Finding the pressure that gives Si2CO6 (C222) a chosen mean nearest-neighbour distance

For Si2CO6 (C222), the question is which pressure brings the mean nearest-neighbour distance to 1.473 Å, within 0.001 Å. Runs with MACE-MPA-0+D3(BJ) in MACE settle it. Calculations are available only at the following settings: 0, 2.5, 5 and 7.5 GPa.

Starting at 5 GPa, we find 1.478 Å.

The value so far is too high. Since pressure usually brings the atoms closer together, the next setting lies on the side that corrects this, and it is 7.5 GPa. It gives 1.473 Å. That is within the tolerance, and the search stops here.